The task was to find, among 10 crystals that contain selenium, one whose elastic constant C33 was 114 GPa within 1 GPa. Candidates were calculated one at a time with Stillinger-Weber in LAMMPS 22 Jul 2025. Earlier calculations had given the volume per atom for every candidate, as listed below.

| candidate | structure | volume per atom (Å³) |
|---|---|---|
| Zn4TeSe2S | I-4 | 23.543 |
| Cd3Hg2SeS4 | R3m | 25.520 |
| Cd3Hg3Te4Se2 | P3m1 | 31.674 |
| Cd4Hg2SeS5 | P3m1 | 25.389 |
| Cd5Se2S3 | I-4m2 | 25.949 |
| Hg4TeSe3 | P3m1 | 29.465 |
| Zn4TeSe3 | P3m1 | 24.295 |
| Cd4TeSe3 | P3m1 | 29.164 |
| Hg2TeSe | P3m1 | 30.838 |
| Cd4TeSe2S | P-42m | 28.429 |

In earlier results for crystals that contain selenium, the elastic constant C33 was mostly lower when the volume per atom was larger. The candidates were chosen with this in mind.

The search began with Cd3Hg3Te4Se2, at 77 GPa. This was too low, so the next candidate had a smaller volume per atom: Cd4Hg2SeS5, at 25.389 Å³. It gave 114 GPa. This was the crystal the search had been looking for, found after two runs.